**The lattice parameter c of CaCO3 (R-3c) as the pressure is varied**

This section finds the pressure that gives CaCO3 (R-3c) a lattice parameter c of 16.07 Å, within 0.05 Å. All runs used r2SCAN as implemented in GPAW. Only 0, 2.5, 5 and 7.5 GPa are available as settings for the runs.

At 5 GPa, the result is 16.33 Å. The current result is too high. Because pressure usually shortens the lattice parameters, the search moved to 7.5 GPa, which gave 16.04 Å. The result is close enough to 16.07 Å, so no further runs were needed.